This search looks for the biaxial strain in the (0001) plane that brings the density of ScAlO3 (R3c) to 4.007 g/cm³. A deviation of up to 0.008 g/cm³ is accepted. All runs use PBEsol in Quantum ESPRESSO. Calculations could be carried out at -1.6, -0.8, 0, +0.8 and +1.6 % and at no other settings.

The first run, at 0 %, gives 4.082 g/cm³. The value obtained so far is too high. Since stretching a crystal usually lowers its density, the search moves to +1.6 %. This run gives 4.003 g/cm³. The result falls within the tolerance. In total, the search took two runs. By interpolation, the setting for exactly 4.007 g/cm³ is about +1.519 %.